### Tuning the mean nearest-neighbour distance of Cu2Ir (I4/mmm) by biaxial strain in the (110) plane

I wanted to know at which biaxial strain in the (110) plane the mean nearest-neighbour distance of Cu2Ir (I4/mmm) reaches 2.493 Å, within 0.002 Å. I answered this with calculations using LDA in SIESTA. My runs can be set up at -1.5, -1, -0.5 and 0 % and nowhere else.

A first calculation at 0 % gives 2.508 Å. So far the value is too high. Since stretching a crystal usually moves its atoms apart, I moved to -1 %, which gives 2.481 Å. A straight line through the two latest runs points to about -0.56 %. The nearest available setting is -0.5 %, where I obtained 2.494 Å. I accepted this value, since it lies within the tolerance, and made no further runs.